At which biaxial strain in the (001) plane does CdTe (zinc blende) have a minimum direct gap of 0.699 eV, to within 0.007 eV? Calculations with PBE in FLEUR are used to answer this. Before these calculations, all structures were relaxed with PBEsol. The available settings are 0, +0.5, +1 and +1.5 %, and runs at settings in between are not possible.

At 0 %, the first result is 0.752 eV.

Starting from an end setting gave a result that is too high. The search therefore proceeds in the one direction left open, to +0.5 %, where the result is 0.717 eV.

Not far enough yet. Continuing in the same direction to +1 % gives 0.683 eV.

Neither +0.5 % nor +1 % is close enough, although these neighbouring settings give results on either side of 0.699 eV. Of the two, +1 % is closer, at 0.683 eV. A linear estimate between them reaches the target at roughly +0.76 %.